## Selecting from crystals of space group R3 by minimum optical phonon frequency

Problem: which of the 11 crystals of space group R3 has a minimum optical phonon frequency of 25.6 cm⁻¹, to within 5.0 cm⁻¹? The minimum optical phonon frequency is calculated with PET-OMat-S+D3(BJ) in UPET, one candidate at a time.

We begin with the mean nearest-neighbour distance of each candidate, known from earlier calculations.

| candidate | mean nearest-neighbour distance (Å) |
|---|---|
| Li2ZrSeO6 | 1.87 |
| Zr3SeS5 | 2.57 |
| TiPbCl6 | 2.41 |
| TiPbBr6 | 2.58 |
| Li2TiWO6 | 1.90 |
| Sr2CaGa3Sn3H3 | 2.17 |
| Hf3SeS5 | 2.55 |
| Sn3Se5S | 2.67 |
| Sr2CaGa3Ge3H3 | 2.11 |
| TiPbI6 | 2.81 |
| Li2WSnO6 | 1.95 |

Earlier results for crystals of space group R3 show that those with a larger mean nearest-neighbour distance mostly have a lower minimum optical phonon frequency. This guides the choice. We begin with Sr2CaGa3Ge3H3, which gives 93.5 cm⁻¹. Too high, so Hf3SeS5 is tried next, with its larger mean nearest-neighbour distance of 2.55 Å. Result: 53.0 cm⁻¹. Too high. We therefore take Sn3Se5S, whose mean nearest-neighbour distance is larger (2.67 Å), and obtain 62.5 cm⁻¹. Contrary to the rule of thumb, Sn3Se5S took the result further from the target. The mean nearest-neighbour distance alone does not decide the matter, and we go on. Since the value exceeds the target, we choose a larger mean nearest-neighbour distance: TiPbI6 (2.81 Å), which gives 27.8 cm⁻¹. That is close enough to the target, so this crystal is the answer.